# Search for a target formation energy among crystals that contain lanthanum

The aim is to find which of 11 crystals that contain lanthanum has a formation energy of -3.085 eV/atom, within 0.100 eV/atom. The formation energy is calculated for one candidate at a time with PBE in VASP 6.6.1. The table below lists the mean nearest-neighbour distance of each candidate as obtained in earlier calculations.

| candidate | structure | mean nearest-neighbour distance (Å) |
|---|---|---|
| La2YAlO6 | P3m1 | 2.2284 |
| LaCrSbO | P4/nmm | 2.5274 |
| LaAgSO | I-4m2 | 2.5727 |
| LaZnCu | Imm2 | 2.7825 |
| RbLaZr2O6 | Amm2 | 2.2043 |
| LaFe3Si2 | P6/mmm | 2.5005 |
| La2ZnNiS6 | R-3 | 2.4474 |
| KLaSn2O6 | P4/mmm | 2.2110 |
| LaYCo6Sn4 | P6/mmm | 2.6631 |
| LaYNb2O8 | I-4 | 1.9712 |
| La2ZrPbO6 | R-3 | 2.2155 |

The choice was guided by a trend found in earlier results for crystals that contain lanthanum: where the mean nearest-neighbour distance is larger, the formation energy is mostly higher as well. For the first candidate, LaFe3Si2, the formation energy comes out as -0.416 eV/atom. To lower the result, a candidate with a smaller mean nearest-neighbour distance is selected: LaYNb2O8 (1.9712 Å), giving -3.196 eV/atom. To raise the result, a candidate with a larger mean nearest-neighbour distance is selected: RbLaZr2O6 (2.2043 Å), giving -3.200 eV/atom. The result for RbLaZr2O6 moved away from the target, contrary to the rule of thumb, so the mean nearest-neighbour distance does not alone determine the outcome. The search continues. To raise the result, a candidate with a larger mean nearest-neighbour distance is selected: La2YAlO6 (2.2284 Å), giving -3.046 eV/atom. This crystal is therefore the one sought.